The candidates are 8 crystals of space group Cm. The goal is a minimum direct gap of 0.34 eV, within 0.07 eV. We calculate the minimum direct gap of one candidate after another, with GLLB-SC in GPAW. The structures come from an earlier relaxation with rev-vdW-DF2. Each candidate's mean atomic mass is known in advance. It is given below.

```
candidate,mean atomic mass (u)
Sn2BiSb3Te8,131
Ge2BiSb3Se8,97
CdGeSn2O4,61
WMoTe2Se2,115
GaB2PN2,25
Sn4AsClF4,66
Ge2BiSb3S8,70
Mo4Te7S,109
```

The rule for crystals of space group Cm is simple. A higher mean atomic mass mostly comes with a smaller minimum direct gap. So mean atomic mass guides the search.

First candidate: Mo4Te7S. Result: 1.08 eV.

The result is above the target. We pick a crystal with a higher mean atomic mass. This is Sn2BiSb3Te8, at 131 u. It gives 0.39 eV.

This is the crystal we were looking for.